### A crystal with the wanted volume per atom among crystals that contain silver

Which of these 9 crystals that contain silver has a volume per atom of 20.554 Å³, within 0.700 Å³? I calculated the volume per atom one candidate at a time with PET-MAD-S 1.6 in UPET 0.3.1.

The mean atomic mass is already known for each candidate:

\begin{tabular}{lrr}
\hline
candidate & structure & mean atomic mass (u) \\
\hline
Al2In3Ag3 & P-6m2 & 90.3 \\
InAgBi & Imm2 & 143.9 \\
InAgCl2 & R-3m & 73.4 \\
TiCu4Ag & F-43m & 68.3 \\
Cs2AgSbCl6 & Fm-3m & 70.8 \\
CdAg2Sn & Heusler & 111.7 \\
Li4CuAgP2 & R3m & 32.6 \\
Cs2AgBiI4Br2 & I4/mmm & 125.0 \\
LiAg3 & I4/mmm & 82.6 \\
\hline
\end{tabular}

For crystals that contain silver, previous results show the volume per atom is mostly larger where the mean atomic mass is higher. We use this to pick the next candidate.

Cs2AgBiI4Br2 goes first and comes out at 41.677 Å³. Too high. Going to a lower mean atomic mass, I picked TiCu4Ag (68.3 u), which gives 13.088 Å³. The last two results, joined by a straight line, point to a mean atomic mass of about 83.1 u. Among the candidates left, LiAg3 is nearest, with 82.6 u, and gives 16.630 Å³. A linear estimate from the two most recent results suggests a mean atomic mass of approximately 98.4 u. The nearest remaining candidate is Al2In3Ag3, with 90.3 u, which yields 20.178 Å³. This result fits, so this crystal is the answer and the search ends.